# Biaxial strain in the (001) plane needed to reach a target volume per atom in Si3Ge (P2/m)

At which biaxial strain in the (001) plane does the volume per atom of Si3Ge (P2/m) reach 21.118 Å³, within 0.030 Å³? This is answered here by calculations with Tersoff in LAMMPS. Keep in mind that runs exist only for 0, +0.8, +1.6 and +2.4 %, so the answer must be one of these settings.

The first run, at 0 %, gives 20.642 Å³.

Because stretching a crystal usually gives it more volume, a result that is too low tells us which side to search on. The next run uses +1.6 % and gives 21.098 Å³. This is within the tolerance, so the search ends here.